# Finding a crystal with a given density among crystals that contain arsenic

Here the question is which of 13 crystals that contain arsenic reaches a density of 5.894 g/cm³, give or take 0.090 g/cm³. The density is computed for one candidate at a time, with PBEsol in VASP.

We already have the mean atomic mass for each crystal, as follows.

\begin{tabular}{lr}
\hline
candidate & mean atomic mass (u) \\
\hline
AlIn2TlSbAs3 (Cm) & 100.94 \\
Ga4As3P (Cm) & 66.83 \\
Ba8As4H2O (I4/mmm) & 94.42 \\
Al8Sb3As2P3 (Pm) & 51.49 \\
Al2GaSbAs2 (I-4m2) & 65.88 \\
La5As3 (P6\_3/mcm) & 114.91 \\
Zn3InAs2P (P-6m2) & 70.25 \\
Ga6In2BiAs6P (Imm2) & 83.59 \\
KHgAs (P6\_3/mmc) & 104.87 \\
In5As4P (R3m) & 90.48 \\
B4As2PN (P-42m) & 29.76 \\
NiAsSe (Immm) & 70.86 \\
Al2In3As4N (R3m) & 71.21 \\
\hline
\end{tabular}

The choice is guided by earlier results for crystals that contain arsenic, in which a higher mean atomic mass mostly goes with a higher density. The search begins with Al8Sb3As2P3, for which the density is 3.540 g/cm³. Because the last result is too low, the next choice is La5As3, a crystal with a higher mean atomic mass (114.91 u). It gives 6.917 g/cm³. A linear estimate from the last two results places the target near a mean atomic mass of 95.70 u. The nearest remaining candidate is Ba8As4H2O (94.42 u), which yields 5.156 g/cm³. From a straight line through the two most recent results, the target corresponds to a mean atomic mass of about 103.01 u. The closest remaining crystal is KHgAs (104.87 u), with a result of 5.902 g/cm³. With this result inside the tolerance, the search stops here, after four runs.